I looked for the pressure that brings the lattice parameter a of CdS (zinc blende) to 5.75 Å, within 0.02 Å, using PBE in VASP and trying one setting after another. I should add that I can only run the calculations at 0, 2, 4 and 8 GPa and at nothing in between.

My starting point was 0 GPa, and the result there was 5.94 Å.

Since the value was too high and pressure usually shortens the lattice parameters, the sensible next step was 4 GPa. It gave 5.81 Å.

The value moved toward the target without reaching it, so the next run was at 8 GPa, further in the same direction, and came out at 5.71 Å.

The search ended without a match. The target of 5.75 Å lies between the results for the neighbouring settings 4 GPa and 8 GPa, but neither comes within the tolerance. 8 GPa is the closer one, giving 5.71 Å. Interpolating linearly between the two, the target would be reached at about 6.4 GPa.

For reference, the table below lists every run from above in the order it was done.

```
pressure (GPa)  a (Å)
0                5.94
4                5.81
8                5.71
```